**Finding the biaxial strain in the (0001) plane for a set volume per atom in Na5BrCl4 (R-3m)**

The task is to find the biaxial strain in the (0001) plane that brings the volume per atom of Na5BrCl4 (R-3m) to 21.236 Å³, within 0.050 Å³. Each run uses LDA in CP2K. Only the settings -2.4, -1.2, 0, +1.2 and +2.4 % are available for this search.

Starting at +1.2 %, the calculation gives 21.767 Å³.

The current value is too high. It is known that stretching a crystal usually gives it more volume. This points the search to -1.2 %, and the run there gives 21.227 Å³. With this result inside the tolerance, the search concludes after two runs.